Using VASP 6.6.1 with HSE06, the workflow calculates the band gap of 8 crystals of space group Cc that contain sulfur one by one until it finds a value of 2.513 eV, within 0.060 eV. The geometries entering the workflow had already been relaxed using r2SCAN, not the method of the property calculations. Each candidate's mean atomic mass is already known and serves as a guide. The values are listed below.

```
candidate    mean atomic mass (u)
AgHgAsS3                     79.9
NaH3SO5                      13.8
Cu2HgPbSeS3                  88.8
TiSeS                        53.0
MgZnSeS                      50.2
SnSeS                        76.6
CdAgAsS3                     65.2
Ga2TeSeS                     75.6
```

In earlier results for crystals of space group Cc that contain sulfur, crystals whose mean atomic mass is higher mostly have a band gap that is smaller, which serves as a guide for the selection. Beginning with NaH3SO5, the workflow obtains a band gap of 7.475 eV. With the last result too high, CdAgAsS3 is chosen next for its higher mean atomic mass of 65.2 u. Its calculation gives 2.538 eV. This crystal is therefore the one the search was looking for, and the search ends after two runs.